Strain along [001] under uniaxial stress at which SnPbTeSe (P4/mmm) attains the wanted density

The strain along [001] under uniaxial stress at which the density of SnPbTeSe (P4/mmm) reaches 7.19 g/cm³ within 0.02 g/cm³ is sought. It is determined by r2SCAN calculations with VASP 6.6.1. Calculations can be carried out only at -3, -1.5, 0, +1.5 and +3 %.

The first run, at +1.5 %, gives 7.01 g/cm³. It is known that stretching a crystal usually lowers its density. With the current value too low, -1.5 % was therefore chosen next, and 7.20 g/cm³ was obtained.

This is within the tolerance, and the search ends. Interpolating between the runs, a value of exactly 7.19 g/cm³ is expected at about -1.34 %.